### Finding the thickness of a film with (11-20) faces that gives TiSiN2 (R-3m) a target work function

At which thickness of a film with (11-20) faces does the work function of TiSiN2 (R-3m) reach 4.088 eV, within 0.002 eV? Calculations with PBE in VASP answer this. Runs are possible only at 4.2, 5.6, 6.9 and 8.3 Å.

At 4.2 Å, the first calculation gives 3.991 eV. Result of the first run, at the edge of the range: too low. The search therefore moves to the only side left and runs 5.6 Å, obtaining 4.088 eV. The tolerance is met, which completes the search after two runs.